**Adjustment of the band gap of Al2GaInP4 (R3m) by biaxial strain in the (0001) plane**

The following runs, performed with vdW-DF2 in SIESTA, seek the biaxial strain in the (0001) plane that brings the band gap of Al2GaInP4 (R3m) to 1.34 eV, with a tolerance of 0.01 eV. The calculations start from structures that had already been relaxed at the PBEsol level. Calculations are available only at the following settings: -3, -2, -1 and 0 %.

A first calculation at 0 % returns 1.36 eV. At the extreme setting used first, the value was too high. This leaves only the settings on one side to be tried. The run at -1 % gives 1.34 eV. This is close enough to the target of 1.34 eV to satisfy the tolerance. The search therefore ends, having required two runs.